# Screening crystals that contain tin for a chosen value of elastic constant C13

We search 12 crystals that contain tin for an elastic constant C13 of 121 GPa, within 5 GPa, calculating one candidate at a time with MACE-MPA-0+D3(BJ) in MACE. Each candidate has already had its formation energy calculated, and these earlier results are summarised below.

| candidate | structure | formation energy (eV/atom) |
|---|---|---|
| TiSn3Se5S3 | P3m1 | -0.62 |
| HfZn2SnO6 | R3 | -2.30 |
| Sn3N4 | P6_3/m | 0.15 |
| ZrSn3Se8 | P-3m1 | -0.65 |
| ZnSnTe2 | R3m | -0.21 |
| MgZnSn2O6 | R3 | -2.05 |
| Hf2SiSnO8 | I-4m2 | -2.98 |
| Si7SnC8 | P3m1 | -0.13 |
| Zr2HfSnO8 | I-4 | -3.17 |
| SnO2 | rutile | -1.94 |
| SiGeSn2O8 | I-4 | -2.06 |
| Si3Ge6SnPb2 | P31m | 0.19 |

Among crystals that contain tin, a higher formation energy has mostly gone together with a lower elastic constant C13 in earlier results. This trend, which we apply only within crystals that contain tin, guides our choice.

The search starts with ZnSnTe2, for which the result is 13 GPa. That is too low, so the next candidate should have a lower formation energy: Hf2SiSnO8, with -2.98 eV/atom, which gives 141 GPa. Taking the last two results as points on a straight line places the target at a formation energy near -2.55 eV/atom. With -2.30 eV/atom, HfZn2SnO6 is the nearest remaining candidate. It gives 85 GPa. After three runs, the search stops without finding the crystal it was meant to find. The rule behind the search and the values obtained so far place the wanted formation energy between -2.98 eV/atom and -2.30 eV/atom, but no remaining candidate has a formation energy in that range. Of the crystals computed, Hf2SiSnO8 came closest, with 141 GPa.